### Ta2PdSe3S3 (single layer): setting formation energy by share of Se replaced by Te

Goal: find the share of Se replaced by Te at which the formation energy of Ta2PdSe3S3 (single layer) reaches −0.79 eV/atom, within 0.01 eV/atom. Calculations with MACE-MPA-0 in MACE. The grid of settings is fixed at 0, 33.3, 66.7 and 100 %, so every run has to use one of these.

The first calculation, at 66.7 %, returns −0.66 eV/atom. Result too high, direction unknown. At 0 %: −0.79 eV/atom. This result is close enough to −0.79 eV/atom, and the search ends.